# Search among films that contain cadmium for a target ionisation energy

PBEsol calculations in VASP 6.6.1 are run one candidate at a time to find which of 15 films that contain cadmium has an ionisation energy of 5.9 eV, within 0.1 eV.

For the candidates, earlier calculations provide the band gap listed here.

| candidate | crystal structure | film | band gap (eV) |
|---|---|---|---|
| CdPbTe2(11-20) | R-3m | 8.8 Å | 0.511 |
| Cd3Ge5Pb2N10(11-20) | – | 8 Å, Pb at the surface | 0.508 |
| ZnCd2Hg2S5(100) | Imm2 | 6.1 Å | 1.221 |
| Cd2TeSe(11-20) | P3m1 | 13.3 Å | 1.113 |
| ZnCd4Se2S3(100) | Imm2 | 8.2 Å | 1.660 |
| MgCd3S4(010) | P2_1/m | 3.8 Å | 1.225 |
| MgZn3CdSe5(100) | Imm2 | 4.1 Å | 2.181 |
| CdSiTeC(11-20) | R3m | 3.9 Å | 1.382 |
| MgCd3Te4(11-20) | R3m | 4.6 Å | 2.179 |
| HgCdTe2(100) | Pmn2_1 | 9.2 Å | 1.197 |
| ZnCd2Te3(100) | I-4m2 | 9.0 Å | 1.497 |
| ZnCdHgTe3(010) | Imm2 | 6.7 Å | 1.188 |
| Cd2SnO4(010) | – | 10 Å, Cd at the surface | 0.675 |
| BaCdPF(100) | P4/nmm | 4.3 Å | 0.945 |
| Mg2ZnCdO4(001) | – | 12 Å, Cd at the surface | 0.494 |

Among films that contain cadmium, a larger band gap has mostly gone with a higher ionisation energy in earlier results. The search uses this as a guide.

1. Starting with CdSiTeC(11-20), the ionisation energy comes out as 5.4 eV.
2. Since the result is too low, ZnCd4Se2S3(100) is chosen for its larger band gap (1.660 eV). It gives 5.9 eV.

That value lies within the tolerance, and the search among crystals ends here after two runs.